The goal is to find the biaxial strain in the (010) plane that gives ZnCdSi2O6 (Cm) a volume per atom of 9.822 Å³, within 0.020 Å³. Calculations with PBEsol in VASP 6.6.1 are used for this. We were limited to runs at -1.5, -0.75, 0, +0.75 and +1.5 %.

I started at 0 %. This gives 9.625 Å³. So far the result is too low. Since stretching a crystal usually gives it more volume, the next setting should be +1.5 %. The run with +1.5 % gives 9.828 Å³. The result matches 9.822 Å³ within the tolerance. So the search stops after two runs.